Searching crystals with the rock-salt structure for a target Young's modulus

We sought to identify which of 12 crystals with the rock-salt structure has a Young's modulus of 91.7 GPa, to within 10.0 GPa, by calculating the Young's modulus of one candidate at a time with rVV10 in the unnamed plane-wave code. For reference, the previously calculated volume per atom of each candidate is given in the table.

```
candidate	volume per atom (Å³)
GeS	20.89
SnO	17.04
ThC	19.61
PbS	27.41
ZrN	12.39
GeSe	23.60
GeTe	28.28
SnS	25.55
TiN	9.76
MgO	9.61
NiO	9.56
ThN	17.74
```

For crystals with the rock-salt structure, previous calculations indicate that those with a larger volume per atom mostly have a lower Young's modulus, and the next candidate was chosen on this basis.

The first candidate, GeS, gave a Young's modulus of 110.1 GPa. The result lies above the target. The next candidate, GeSe, has a larger volume per atom (23.60 Å³) and gave 100.9 GPa. This crystal thus satisfies the target of 91.7 GPa and concludes the search.